At which biaxial strain in the (0001) plane does the mean nearest-neighbour distance of AlAgSeS (R3m) reach 2.350 Å, within 0.002 Å? Calculations with PBE in VASP 6.6.1 are used to find out. Runs can be done only at -3, -1.5, 0, +1.5 and +3 %, and at no other settings.

We start at 0 %, which gives 2.338 Å.

The current value is too low. It is known that stretching a crystal usually moves its atoms apart, so +3 % is the sensible next setting. It gives 2.361 Å.

A linear estimate from the last two runs points to about +1.6 %. The closest setting we can use is +1.5 %, and it gives 2.349 Å.

This result is within tolerance, and the search is done.